The target was a minimum direct gap of 4.043 eV for Li7NbO6 (R3), with a tolerance of 0.008 eV, and the setting to find was the biaxial strain in the (0001) plane. All runs used PBE in SIESTA. The crystal structures had been relaxed with PBEsol before these calculations. I was limited to runs at -2, -1, 0, +1 and +2 %, so no intermediate settings were tried.

Starting at +1 %, I got 3.965 eV. The result fell short of the target, and I did not yet know which way to go, so I ran +2 % next to find out. It gave 3.903 eV. The last two runs, joined by a straight line, pointed to about -0.3 %. The closest setting I could use was 0 %, and it gave 4.017 eV.

The last step had gone the right way but not far enough, so the next run was at -2 %, further on. It gave 4.064 eV. A straight line through the last two runs reached the target at about -1.1 %. The nearest available setting was -1 %, which gave 4.042 eV. With that run inside the tolerance, the search was complete after five runs.